The question is which of 9 point defects in crystals that contain molybdenum has a maximum gap near the Fermi level of 1.01 eV, within 0.07 eV. To answer it, the maximum gap near the Fermi level is calculated with PBEsol in the unnamed plane-wave code, one candidate after the other. Below, the distance to the site's neighbours of each candidate is given as found in earlier calculations.

\begin{tabular}{lrrr}
\hline
candidate & crystal structure & defect & mean distance to neighbours (Å) \\
\hline
Ba3SrMo4O16 & P1 & N-doped, cell of 48 atoms & 1.827 \\
WMoTe4 & – & 4.17\% Br, sheet & 2.583 \\
Mo4Te4SeS3 & – & Ta-doped, sheet, cell of 48 atoms & 2.615 \\
Na2MoO4 & spinel & W-doped, cell of 28 atoms & 1.787 \\
CaMoO4 & I4\_1/a & S-doped, cell of 24 atoms & 2.175 \\
WMoO4 & – & Nb-doped, sheet, cell of 36 atoms & 2.069 \\
WMoS4 & – & Cl-doped, sheet, cell of 36 atoms & 2.475 \\
MoS2 & – & As-doped, sheet, cell of 36 atoms & 2.561 \\
Sr2ZnMoO6 & I4/m & V-doped, cell of 40 atoms & 1.878 \\
\hline
\end{tabular}

Among point defects in crystals that contain molybdenum, a larger distance to the site's neighbours mostly goes with a smaller maximum gap near the Fermi level, according to earlier results. The search uses this to choose the next candidate.

The search begins with S-doped CaMoO4. Its maximum gap near the Fermi level is 2.20 eV.

Since the value is too high, we turn to As-doped MoS2, with a larger distance to the site's neighbours of 2.561 Å. The result is 1.73 eV.

To bring the value down, the search moves to a larger distance to the site's neighbours. With 2.615 Å, Ta-doped Mo4Te4SeS3 is chosen, and it gives 1.06 eV.

The result is close enough to 1.01 eV, so this crystal is the one the search was looking for.